Searching crystals that contain yttrium for a target band gap

We search 14 crystals that contain yttrium for one with a band gap of 1.774 eV, within 0.100 eV, computing candidates one by one with PBEsol in GPAW.

For guidance, the known mean atomic mass of every candidate is listed here.

| candidate | mean atomic mass (u) |
|---|---|
| LaYAl2O6 (Fm-3m) | 37.78 |
| Y2C3N6 (C2/m) | 27.08 |
| YRu2Si2 (I4/mmm) | 69.44 |
| YRh3B (Pm-3m) | 81.69 |
| Y2ZrPbO6 (I-42m) | 57.22 |
| YVB4 (Pmmm) | 30.51 |
| LaYAg2W4O16 (C2) | 59.79 |
| LuYAg6 (R-3m) | 113.89 |
| YTaSi2O8 (I-4) | 37.83 |
| YAu (CsCl type) | 142.94 |
| YAl4N5 (C2/m) | 26.69 |
| YIn2N3 (P-3m1) | 60.09 |
| YSc3InN5 (Cmcm) | 40.86 |
| Y3GeN3O2 (Fmm2) | 45.93 |

Earlier results for crystals that contain yttrium show that those with a higher mean atomic mass mostly have a smaller band gap. This guides the choice of candidates.

1. First up is LuYAg6: 0.000 eV.
2. Too low. Moving to a lower mean atomic mass, we try YRu2Si2 (69.44 u) and get 0.000 eV.
3. With the result too low, we turn to YAl4N5, which has a lower mean atomic mass (26.69 u). Result: 1.749 eV.

The search is therefore over: this crystal meets 1.774 eV.